Target: a volume per atom of 30.53 Å³, within 0.90 Å³. Candidates: 16 crystals that contain cadmium. Each is calculated with PBE+D3(BJ) in SIESTA, one at a time.

The candidates and their known mean atomic mass are listed here.

```
candidate     structure  mean atomic mass (u)
ZnCdO2              R3m                 52.45
In2CdTe4            I-4                121.78
Na2Cd3Te4         P-43m                 99.29
ZnCdTe2             R3m                108.25
CdSe             P3_221                 95.69
Cd4S3O            P-43m                 70.23
HgCdTe2             R3m                142.05
MgZnCd2Se4         Amm2                 78.80
Zn2Cd2GeSnO8       Pmm2                 48.21
MgZn2CdS4          P3m1                 49.46
CdSnO3              R32                 55.82
Mg4CdS5             R3m                 36.99
ZnCd3S4              Cm                 66.36
MgZn2CdTe4           Cm                 97.23
Cd2SO             P-4m2                 68.22
Zn5CdHg2S8           Pm                 68.56
```

For crystals that contain cadmium, a higher mean atomic mass mostly goes with a larger volume per atom. The choice of candidate follows this.

The search begins with Cd4S3O. The calculated volume per atom is 22.82 Å³. The value is below the target, so we pick a higher mean atomic mass. Na2Cd3Te4 has 99.29 u and gives 33.03 Å³. From a straight line through the last two points, the target lies near a mean atomic mass of 92.17 u. We take CdSe, at 95.69 u, and get 23.49 Å³. The result falls short of the target. We move to MgZn2CdTe4, with a higher mean atomic mass of 97.23 u, and get 30.74 Å³. That is within the tolerance, so this crystal is the one sought. The search took four runs.